Search among crystals of space group Cc for a target Debye temperature

Of 15 crystals of space group Cc, which reaches a Debye temperature of 157 K, within 10 K? Calculations with PBEsol in the unnamed plane-wave code answer this, one candidate at a time. Known mean atomic mass of the candidates:

\begin{tabular}{lr}
\hline
candidate & mean atomic mass (u) \\
\hline
CdSnAsP & 84 \\
HfGe2N4 & 54 \\
BeCd2Se3 & 78 \\
Ga2InAsP2 & 65 \\
ZnBeCdTe3 & 95 \\
Sc4Ga2Ge3O15 & 32 \\
NaH3SeO5 & 18 \\
ZrSiN2O & 33 \\
NaH3SO5 & 14 \\
Ag2HgSnTe3S & 119 \\
TiSiN2O & 24 \\
TiGeP2O & 40 \\
InCuSeS & 72 \\
Al2TeSeS & 59 \\
In2TeS2 & 84 \\
\hline
\end{tabular}

For crystals of space group Cc, earlier results link a higher mean atomic mass to a lower Debye temperature in most cases. The choice follows this rule.

1. For HfGe2N4, the first candidate, the Debye temperature is 503 K.
2. Too high. Next is a crystal with a higher mean atomic mass: Ag2HgSnTe3S, at 119 u. It gives 155 K.

This is within the tolerance, and the search stops at this crystal after two runs.